We look for the pressure that gives CoSe (NiAs type) a minimum optical phonon frequency of 106.0 cm⁻¹, within 1.0 cm⁻¹. Each run is a vdW-DF-C09 calculation in SIESTA 5.4.2. You can run the calculation at 0, 2, 4 and 8 GPa, but at no other setting.

First we calculate at 0 GPa. This gives 100.0 cm⁻¹. Our first run took an end setting. The value came out too low. So we can only move in one direction. We try 4 GPa and get 105.8 cm⁻¹. We are close enough to 106.0 cm⁻¹ now, so we stop. In total we made two runs.